### Search for the strain along [1-100] under uniaxial stress that gives In6WO12 (R-3) a target transverse strain

The question is at which strain along [1-100] under uniaxial stress the transverse strain of In6WO12 (R-3) reaches 0.331 %, within 0.030 %. Calculations with PBEsol in GPAW 26.7.0 answer it. No runs can be made at settings other than -1, -0.5, +0.5 and +1 %.

Run 1: +0.5 %. Result: −0.165 %. The current value is too low. It is known that a crystal that is stretched in one direction usually shrinks across it. The next setting is chosen on that basis. The run uses −0.5 %. It gives 0.171 %. The last two results define a straight line. It meets the target near −0.98 %. The next run is at −1 %, the nearest available setting, and gives 0.344 %. The condition is fulfilled. No further runs are needed.